## Candidate search for a specified bulk modulus among crystals with the cubic Laves structure

Among 11 crystals with the cubic Laves structure, a crystal with a bulk modulus of 185.2 GPa, within 4.0 GPa, was sought. Candidates were calculated one after another using PBEsol in VASP. The following values of mean nearest-neighbour distance, one per candidate, came from earlier calculations.

\begin{tabular}{lr}
\hline
candidate & mean nearest-neighbour distance (Å) \\
\hline
ZrAl2 & 2.792 \\
YAl2 & 2.919 \\
ZrV2 & 2.713 \\
Au2Pb & 2.973 \\
SrRh2 & 2.852 \\
HfMo2 & 2.800 \\
ZrMo2 & 2.817 \\
YPt2 & 2.838 \\
ZrNb2 & 2.903 \\
TiMo2 & 2.744 \\
ScPt2 & 2.776 \\
\hline
\end{tabular}

In earlier results for crystals with the cubic Laves structure, a lower bulk modulus was mostly found where the mean nearest-neighbour distance was larger. This trend guided the search.

The first calculation, for ScPt2, gave 202.2 GPa.

Since the last result exceeded the target, HfMo2 was tried next, as its mean nearest-neighbour distance of 2.800 Å was larger. It gave 214.4 GPa.

Against the rule of thumb, the value for HfMo2 lay further from the target, so mean nearest-neighbour distance was not all that counted. More candidates followed. To bring the value down toward the target, SrRh2 was taken next for its larger mean nearest-neighbour distance of 2.852 Å. The result was 124.8 GPa.

A straight line through the last two results put the target at a mean nearest-neighbour distance of about 2.817 Å. Of the remaining candidates, ZrMo2 came nearest, with 2.817 Å, and it gave 202.7 GPa.

The last two results, joined by a straight line, suggested a mean nearest-neighbour distance of about 2.825 Å. The next run was therefore for YPt2, at 2.838 Å, and gave 184.9 GPa.

This crystal was accepted as the one sought, which ended the search.